Finding a crystal with a given density of states near the Fermi level among films that contain molybdenum

The candidates are 11 films that contain molybdenum. The goal is a density of states near the Fermi level of 1.03 states/eV per atom, within 0.02 states/eV per atom. We calculate the density of states near the Fermi level of one candidate after another, with PBE in VASP 6.6.1.

Earlier calculations provide the mean nearest-neighbour distance. The table shows it for each candidate.

```
candidate      crystal structure                    film  mean nearest-neighbour distance (Å)
WMoN2(11-20)                P3m1                   7.4 Å                                 1.99
VMoAs2(10-10)              P-3m1                   8.6 Å                                 2.45
IrMoO5(010)                 Amm2                   5.9 Å                                 1.89
TaW2Mo2(010)                Fmm2                   4.5 Å                                 2.60
NbMo2(0001)            CdI2 type                  14.0 Å                                 2.67
CrMoO4(100)                 Cmmm                   9.7 Å                                 1.89
NbMo(110)                      –  9 Å, Mo at the surface                                 2.65
TaWMo(100)                  Fmm2                   8.0 Å                                 2.63
CoNiMo2(110)                Pmmm                   8.6 Å                                 2.54
Mo2AsP(010)               Pmc2_1                   6.4 Å                                 2.39
FeNiPtMo(110)               P4mm                   3.8 Å                                 2.45
```

Earlier results for films that contain molybdenum show that a larger mean nearest-neighbour distance mostly goes with a higher density of states near the Fermi level. We use this to choose. The first candidate is VMoAs2(10-10). Its density of states near the Fermi level comes out as 0.95 states/eV per atom. The result is below the target. We pick a crystal with a larger mean nearest-neighbour distance. This is CoNiMo2(110), at 2.54 Å. It gives 1.03 states/eV per atom. This crystal fits. The search stops here.